**Search over biaxial strain in the (001) plane for a given strain normal to the plane of MnCo2Si (Heusler)**

This search determines the biaxial strain in the (001) plane that gives MnCo2Si (Heusler) a strain normal to the plane of −1.4 % within 0.3 %. Each run is a TM calculation in VASP. The available settings are limited to -2.4, -1.2, +1.2 and +2.4 %.

At −1.2 %, the first calculation gives 1.3 %. So far the result is too high. It is known that a crystal that is stretched in a plane usually gets thinner across it. This points to +1.2 % as the next setting, and it gives −1.2 %. The value falls inside the tolerance, which ends the search.